Finding the biaxial strain in the (110) plane that gives SrF2 (fluorite) the wanted band gap

In this exercise, the biaxial strain in the (110) plane is varied until the band gap of SrF2 (fluorite) lies within 0.01 eV of 6.54 eV. The band gap is calculated with LDA in FLEUR. Before these calculations, the structures had been relaxed with another method, PBEsol. The settings that can be run are -1.2, 0, +1.2 and +2.4 %, and nothing in between.

We start at 0 % and obtain 6.64 eV. The value is too high. One run alone does not tell the direction, so we try +1.2 % next and get 6.54 eV. This result lies within the tolerance, and the search ends here.